The aim is a density of 5.883 g/cm³ for TaNbO5 (P2_1/m), within 0.004 g/cm³, and the setting to vary is the strain along [010] under uniaxial stress. Each run is a PET-OMat-S calculation in UPET. Keep in mind that the only settings I am able to compute are -3.6, -2.4, -1.2 and 0 %.

To start, I take −1.2 % and get 5.856 g/cm³. The value so far is too low. Since stretching a crystal usually lowers its density, I move to −2.4 %, which gives 5.882 g/cm³. That meets the target 5.883 g/cm³ within the tolerance, and I stop.